The aim is to find the strain along [010] under uniaxial stress at which AlGa3O6 (Cm) has a density of 5.33 g/cm³, to within 0.01 g/cm³. Each run uses PBEsol in VASP. Calculations are available only at -2, -1, 0, +1 and +2 %.

The first run, at 0 %, gives 5.39 g/cm³. It is established that stretching a crystal usually lowers its density. With the value so far too high, the search continues at +2 %. The result is 5.34 g/cm³. With the target at 5.33 g/cm³, the result falls within the tolerance. The search therefore stops.